Target: a band gap of 3.95 eV for YbO (rock salt), within 0.10 eV. Setting varied: share of O replaced by S. Method: HSE06 in VASP 6.6.1. Structural relaxation was done separately, with PBE, ahead of the calculations reported here. For this question, the choice is limited to 0, 25, 50, 75 and 100 %, since those are the only settings at which runs are possible.

At 75 %, the result is 3.13 eV. Too low. One run is not enough to know which way to go, so the next run is at 100 %. It gives 3.02 eV. That moved away from the target. We switch to the other side and run at 50 %, which gives 3.21 eV. The last step went the right way but not far enough. Going further, to 25 %, gives 3.95 eV. That meets the target within the tolerance, which ends the search after four runs.